Matching a required band gap across films that contain magnesium

We sought to identify which of 12 films that contain magnesium has a band gap of 2.11 eV, to within 0.10 eV, by calculating the band gap of one candidate at a time with PBEsol in VASP 6.6.1.

Values of mean nearest-neighbour distance for each candidate, taken from earlier calculations, are listed below.

```
candidate          crystal structure                    film  mean nearest-neighbour distance (Å)
MgAl2AgAu2(10-10)              P-3m1                   7.8 Å                               2.6097
MgF2(001)                       Pa-3                   9.9 Å                               1.9605
MgZn2O3(100)                      C2                   9.7 Å                               1.9265
Mg3ZnS4(11-20)                  R-3m                   3.6 Å                               2.3914
MgSnN2(11-20)                   P3m1                   5.1 Å                               2.0065
Mg2Zn2SeS3(11-20)               P3m1                   7.9 Å                               2.3321
MgTiO3(0001)                       –  9 Å, Mg at the surface                               1.8883
MgZn3CdSe5(100)                 Imm2                   4.1 Å                               2.4064
MgPb(100)                       Pmma                  16.0 Å                               3.1874
Mg2SeS(100)                     Pmmn                   3.8 Å                               2.4073
Mg3HgSe2S2(11-20)               P3m1                   6.2 Å                               2.4569
MgSiO3(100)                     C2/m                  10.3 Å                               1.7736
```

Earlier data for films that contain magnesium suggest that the mean nearest-neighbour distance and the band gap vary in opposite directions: where the mean nearest-neighbour distance is larger, the band gap is mostly smaller. The choice of candidates followed this pattern.

1. We began with MgF2(001), for which the band gap was calculated to be 5.57 eV.
2. Since the value was too high, MgAl2AgAu2(10-10) was calculated next, its mean nearest-neighbour distance of 2.6097 Å being larger. The result was 0.00 eV.
3. Fitting a straight line to the last two results suggests a mean nearest-neighbour distance of roughly 2.3638 Å. Mg3ZnS4(11-20), at 2.3914 Å, is the closest of the candidates left and gave 3.15 eV.
4. Linear estimation from the two most recent results points to a mean nearest-neighbour distance of about 2.4635 Å. Among the remaining crystals, Mg3HgSe2S2(11-20), with 2.4569 Å, is closest and gave 2.09 eV.

This crystal thus satisfies the target of 2.11 eV and concludes the search.